The goal is a band gap of 1.230 eV, within 0.100 eV. The candidates are 12 films that contain scandium. We calculate them one after the other with r2SCAN, using the unnamed plane-wave code.

Earlier calculations give the mean nearest-neighbour distance of each candidate. The table lists them.

| candidate | crystal structure | film | mean nearest-neighbour distance (Å) |
|---|---|---|---|
| YSc2N3(110) | I4/mmm | 9.3 Å | 2.2176 |
| ScInN2(11-20) | P3m1 | 5.3 Å | 2.0531 |
| ScZnGaO4(11-20) | R3m | 4.9 Å | 1.9077 |
| ScZrGa2Ge2(010) | Amm2 | 9.7 Å | 2.7410 |
| ScInO3(11-20) | R-3 | 10.7 Å | 2.0502 |
| YScPb(100) | I4/mmm | 4.5 Å | 3.0392 |
| ScWO4(010) | Cmmm | 13.9 Å | 1.9657 |
| Y2Sc2Si3(11-20) | P-6m2 | 4.7 Å | 2.6972 |
| Sc3Al2N5(100) | C2/m | 13.9 Å | 2.0266 |
| Sr2ScBiO6(11-20) | R-3 | 11.6 Å | 2.1195 |
| Sc4AlN5(100) | I4/m | 10.4 Å | 2.0905 |
| YSc2In2N5(100) | C2/m | 4.7 Å | 2.1223 |

We use a trend from earlier results. In films that contain scandium, a larger mean nearest-neighbour distance usually comes with a smaller band gap. The first candidate is Y2Sc2Si3(11-20). The calculation gives 0.210 eV. Too low. We move to a smaller mean nearest-neighbour distance and choose YSc2N3(110), whose mean nearest-neighbour distance is 2.2176 Å. The result is 0.446 eV. The result is too low, so we go to a smaller mean nearest-neighbour distance. The next candidate is ScZnGaO4(11-20) (mean nearest-neighbour distance 1.9077 Å). We get 3.038 eV. From the last two points, a straight line suggests a mean nearest-neighbour distance near 2.1239 Å. We take YSc2In2N5(100), which has 2.1223 Å. The result is 0.000 eV. We draw a straight line through the last two results. It points to a mean nearest-neighbour distance of about 2.0354 Å. The closest remaining crystal is Sc3Al2N5(100) (2.0266 Å). Its result is 1.329 eV. So this crystal is the one we wanted. We stop.